Out of 14 crystals of space group Pmm2, one with a density of 7.9 g/cm³ is wanted, within 0.3 g/cm³. The density of each candidate is calculated separately, with PET-OMat-S in UPET 0.3.1. Each candidate's mean atomic mass is already available and is shown in the table below.

| candidate | mean atomic mass (u) |
|---|---|
| Co3Ni2Pd3 | 77 |
| HfNb7C2N6 | 59 |
| Cu3SbTe4 | 103 |
| HfTiV2Mo8 | 91 |
| Sr2TiSnO6 | 44 |
| TaMoN2 | 76 |
| Ti2TaWSi4 | 72 |
| Si5Ge6Sn | 58 |
| MgGaB2C2 | 23 |
| Si5Ge2C | 37 |
| CoPtIrRuSi8 | 64 |
| ZnNiCuPt | 96 |
| HfTi2MoSi4 | 60 |
| NiCuAuSn | 109 |

Earlier results for crystals of space group Pmm2 show that those with a higher mean atomic mass mostly have a higher density. This guides the choice of candidates.

We start with CoPtIrRuSi8, which gives 7.1 g/cm³.

The result is below the target. We therefore move to a crystal with a higher mean atomic mass, namely Ti2TaWSi4 (72 u), which gives 7.8 g/cm³.

With this result, the search for a crystal near 7.9 g/cm³ is complete.